At which biaxial strain in its plane does the ionisation energy of PtSnS4 (single layer) come to 6.404 eV, within a tolerance of 0.006 eV? Calculations with PBE, carried out in CP2K 2026.2, are used to answer this. Runs were possible at 0, +0.5, +1 and +2 % only, and the discussion below is confined to these settings.

The first calculation, at +1 %, gives 6.346 eV.

The result is too low. Since one run alone does not indicate the direction in which to proceed, a further calculation follows at +0.5 %, which yields 6.317 eV.

The straight line defined by the last two results crosses the target at roughly +2.00 %. The run at +2 %, the nearest setting, gives 6.401 eV.

The result agrees with the target of 6.404 eV to within the tolerance, so no further runs are required.